Films that contain zinc screened by minimum direct gap

This experiment searches 11 films that contain zinc for a minimum direct gap of 1.799 eV, with a tolerance of 0.070 eV. The minimum direct gap of each candidate is obtained separately with HSE06 in VASP. The mean nearest-neighbour distance of each candidate is known from earlier calculations and is listed below.

\begin{tabular}{lrrr}
\hline
candidate & crystal structure & film & mean nearest-neighbour distance (Å) \\
\hline
MgZn3Cd2S6(10-10) & P31m & 11.7 Å & 2.3557 \\
MgZnSe2(110) & I-42d & 6.2 Å & 2.4359 \\
CdZnS2(110) & I-42d & 4.0 Å & 2.3137 \\
SrZnAsF(100) & P4/nmm & 8.1 Å & 2.4381 \\
KZnP(11-20) & P6\_3/mmc & 6.1 Å & 2.5678 \\
SrZn2P2(11-20) & P-3m1 & 4.0 Å & 2.4810 \\
Ta2ZnO6(001) & P4\_2/mnm & 13.7 Å & 1.9128 \\
ZnAlAsSe(11-20) & R3m & 4.0 Å & 2.3824 \\
ZnHgS2(11-20) & R3m & 4.0 Å & 2.3199 \\
ZnInAgTe3(010) & Cm & 6.7 Å & 2.6710 \\
ZnAlSbTe(11-20) & R3m & 6.5 Å & 2.6250 \\
\hline
\end{tabular}

For films that contain zinc, previous results show that the minimum direct gap is mostly smaller where the mean nearest-neighbour distance is larger. The next candidate is chosen with this in mind. First to be calculated is CdZnS2(110), with 3.463 eV. Too high. Moving to a larger mean nearest-neighbour distance, the search takes ZnAlSbTe(11-20), whose mean nearest-neighbour distance is 2.6250 Å, and obtains 1.299 eV. Joining the two latest results by a straight line places the target near a mean nearest-neighbour distance of 2.5531 Å. KZnP(11-20), with 2.5678 Å, is the nearest remaining candidate and yields 1.779 eV. The result matches the target of 1.799 eV, so this crystal is the one looked for, found after three runs.